Which of the films that contain titanium came closest to the wanted density of states near the Fermi level

Which of 9 films that contain titanium had a density of states near the Fermi level of 0.59 states/eV per atom, within 0.01 states/eV per atom? To find out, we calculated the density of states near the Fermi level of one candidate at a time, using r2SCAN+rVV10 in the unnamed plane-wave code.

For each candidate, the mean nearest-neighbour distance was available from earlier calculations, and we gathered these values into the table below.

| candidate | crystal structure | film | mean nearest-neighbour distance (Å) |
|---|---|---|---|
| Ti2In5(100) | P4/mbm | 9.9 Å | 2.893 |
| ZrHfTiN3(010) | Imm2 | 6.7 Å | 2.152 |
| HfTiSi2Ge2(110) | F222 | 8.6 Å | 2.533 |
| Hf2TiC3(001) | I4/mmm | 13.5 Å | 2.189 |
| Ti3Al2Mo(10-10) | P-3m1 | 11.6 Å | 2.668 |
| Ti2CoNi2Si4(11-20) | P3m1 | 7.7 Å | 2.295 |
| TiSi(010) | Cmmm | 16.8 Å | 2.634 |
| ZrTi5N6(100) | C2/m | 19.2 Å | 2.093 |
| Ti2BC(100) | P2_1/m | 4.4 Å | 2.012 |

We used a trend seen in earlier results for films that contain titanium: those with a larger mean nearest-neighbour distance mostly had a higher density of states near the Fermi level. This guided which candidate we picked.

We started with HfTiSi2Ge2(110). Its density of states near the Fermi level was 0.53 states/eV per atom. We were below the target. Following the rule of thumb, we tried TiSi(010), whose mean nearest-neighbour distance of 2.634 Å is larger. The result was 0.59 states/eV per atom. This crystal met the target of 0.59 states/eV per atom within the tolerance, so we stopped.